Which of the crystals of three elements has the wanted maximum zone-centre phonon frequency without LO shift

We search 10 crystals of three elements for one with a maximum zone-centre phonon frequency without LO shift of 673.34 cm⁻¹, within 20.00 cm⁻¹. Each candidate is calculated separately with PET-OMAD-S in UPET.

The table lists the mean nearest-neighbour distance of each candidate from earlier calculations.

| candidate | structure | mean nearest-neighbour distance (Å) |
|---|---|---|
| W2MoSe9 | Cmmm | 2.4479 |
| InCuO2 | P6_3/mmc | 1.9121 |
| Hf3InN4 | Pm-3m | 2.2743 |
| ZnAl4Cu | I422 | 2.5577 |
| MoTeO6 | P6/mmm | 1.9228 |
| YGa2N3 | P-3m1 | 2.1994 |
| Mg2AsI | P3m1 | 2.6094 |
| Ta2PtRu | I4/mmm | 2.7862 |
| CdHg2Te3 | I-4m2 | 2.8180 |
| ScAlN2 | P-6m2 | 2.0284 |

In crystals of three elements, a lower maximum zone-centre phonon frequency without LO shift mostly goes with a larger mean nearest-neighbour distance, according to earlier results. This guides the search. The first candidate is Ta2PtRu. Its maximum zone-centre phonon frequency without LO shift comes out as 202.23 cm⁻¹. Since the result is too low, the next candidate has a smaller mean nearest-neighbour distance: Hf3InN4, at 2.2743 Å, giving 494.30 cm⁻¹. Fitting a straight line to the last two results points to about 1.9605 Å in mean nearest-neighbour distance. Among those left, MoTeO6 is nearest with 1.9228 Å. Its result is 920.80 cm⁻¹. A line through the last two points suggests a mean nearest-neighbour distance of roughly 2.1267 Å. Among those left, YGa2N3 is closest at 2.1994 Å and gives 596.50 cm⁻¹. A straight line through the last two results puts the target at a mean nearest-neighbour distance of about 2.1339 Å. Of the remaining crystals, ScAlN2 comes nearest (2.0284 Å). It gives 672.96 cm⁻¹. This is the crystal we wanted. We stop here.